### Finding the share of Ni replaced by Pt at which AlNi (CsCl type) reaches a target density

To locate the share of Ni replaced by Pt at which AlNi (CsCl type) attains a density of 12.936 g/cm³ within 0.300 g/cm³, we performed LDA calculations in GPAW 26.7.0 at several settings. Within the present set of calculations, the setting can take only the values 0, 25, 50, 75 and 100 %, and values in between are not accessible.

At 50 %, the starting point of the search, the result is 9.942 g/cm³.

Because the value is too low and the direction of the change is not yet known, a second calculation is carried out at 0 %, giving 6.244 g/cm³.

Fitting a straight line to the last two results suggests a setting of about 90 %. The run at 100 %, which is closest to this estimate, gives 13.108 g/cm³.

The result therefore agrees with the target of 12.936 g/cm³ within the tolerance, and no further runs are needed.